My aim was a crystal with a mean nearest-neighbour distance of 2.49 Å, within 0.02 Å, chosen from 11 crystals that contain scandium. I calculated each candidate's mean nearest-neighbour distance in turn with r2SCAN in VASP. Here is the mean atomic mass of each candidate, known in advance:

```
candidate           mean atomic mass (u)
ScAl2In3N6 (C2)                       44
ScTi2CuO6 (I-42m)                     30
Sc2AlGaO6 (R3)                        28
LaScAl2O6 (Fm-3m)                     33
ScGa3 (Cu3Au type)                    64
Sc2MnFeO6 (R-3)                       30
LiScTeS (Pmm2)                        53
Sc2Sn2O7 (Fd-3m)                      40
Sc2GaInS6 (R3)                        47
YScV2Si4S4 (I4mm)                     40
LaSc6InN8 (C2/m)                      40
```

In earlier results for crystals that contain scandium, a higher mean atomic mass is mostly paired with a larger mean nearest-neighbour distance. I used that pattern to decide which candidate to try. I began with Sc2Sn2O7 and got 2.08 Å. The result is below the target, so I picked LiScTeS, whose mean atomic mass is higher at 53 u. It gives 2.52 Å. That is too high, so next comes a crystal with a lower mean atomic mass: Sc2GaInS6, with 47 u. It gives 2.49 Å. So this is the crystal the search was meant to find.